In this exercise I search 9 crystals that contain oxygen for a density of 4.54 g/cm³, within 0.10 g/cm³, calculating one candidate at a time with RPBE+D3 in VASP.

Below is the mean atomic mass of all candidates, known before the search.

| candidate | structure | mean atomic mass (u) |
|---|---|---|
| SnO2 | rutile | 50.2 |
| SnO2 | P3_221 | 50.2 |
| Mg3ZnO4 | Pm-3m | 25.3 |
| In2O3 | R-3c | 55.5 |
| Mg3ZnO4 | R-3m | 25.3 |
| In2O3 | R-3 | 55.5 |
| ZnCdSn2O6 | R3 | 51.1 |
| BiBrO | P4/nmm | 101.6 |
| MgZn2O3 | I-4m2 | 33.8 |

In earlier results for crystals that contain oxygen, the mean atomic mass and the density mostly rise together: a higher mean atomic mass usually means a higher density. I let this guide the search. Starting with SnO2 (rutile), I find 6.63 g/cm³. Since the value is too high, I move to Mg3ZnO4 (Pm-3m), whose mean atomic mass is lower at 25.3 u. The result is 4.31 g/cm³. This is too low, so I take a crystal with a higher mean atomic mass next: MgZn2O3, whose mean atomic mass is 33.8 u. It gives 4.53 g/cm³. So this crystal is the one I wanted, and I stop here.